To find the pressure that gives MgZn3O4 (Pm) a change in volume per atom of −4.29 % within 0.20 %, I ran PBE calculations in VASP. The available settings for runs are 2, 4, 6 and 8 GPa, and no others.

Run one, at 2 GPa: −1.53 %.

With the first run at the limit of the range giving a value that was too high, every remaining setting lies on one side of it. Next in line was 4 GPa, which gave −2.94 %.

The linear estimate from the last two runs is about 5.9 GPa. The closest setting available is 6 GPa, giving −4.25 %.

This meets the target of −4.29 % within the tolerance, and the search stops after three runs.